Target: a lattice parameter a of 5.414 Å ± 0.002 Å for CaF2 (fluorite), by adjusting the share of Ca replaced by Cd. Calculations: PBEsol, VASP. Settings available for runs: 0, 25, 50, 75 and 100 %. Intermediate values are not covered.

We start at 0 % and obtain 5.427 Å. 25 % is tried next and gives 5.421 Å. It was the only direction left, because the first run used an extreme setting and its value was too high. A straight line through the last two runs reaches the target at about 54 %. The nearest available setting is 50 %, which gives 5.415 Å. This matches the target of 5.414 Å within tolerance. The search stops after three runs.